We search 12 crystals that contain nitrogen for an elastic constant C11 of 170 GPa, allowing a tolerance of 10 GPa. Each candidate is treated individually with UPET at the PET-OMAD-S level. The following table gives the formation energy of the candidates, taken from previous calculations.

| candidate | structure | formation energy (eV/atom) |
|---|---|---|
| YSc2N3 | P-3m1 | -1.98 |
| Hf2Mo3N5 | R-3m | -0.92 |
| Ga4AsPN2 | P-42m | -0.23 |
| YAlN2 | R-3m | -1.42 |
| GaInB2N4 | P3m1 | -0.25 |
| Hf2Nb3N5 | R-3m | -1.48 |
| Zr2Hf2TiN5 | I4mm | -1.93 |
| ZrMoCN | R3m | -0.85 |
| YGaBiN3 | P3m1 | -0.37 |
| HfTaV2N4 | P3m1 | -1.37 |
| Au4NCl | I-4m2 | 0.57 |
| ScAl2N3 | I-4m2 | -1.49 |

Earlier results for crystals that contain nitrogen show that those with a higher formation energy mostly have a lower elastic constant C11. This tendency guides the choice of candidates.

We begin with YSc2N3, for which the elastic constant C11 comes out as 379 GPa. The value lies above the target. The next candidate, ZrMoCN, has a higher formation energy of -0.85 eV/atom and gives 448 GPa. The result for ZrMoCN moved away from the target, contrary to the rule of thumb, indicating that the formation energy is not the only factor. The search continues. With the result too high, Au4NCl is selected for its higher formation energy (0.57 eV/atom). Its calculated value is 107 GPa. The result being too low, the search proceeds to Ga4AsPN2, whose formation energy of -0.23 eV/atom is lower. It returns 178 GPa. Accordingly, this is the crystal in question, and the search ends here.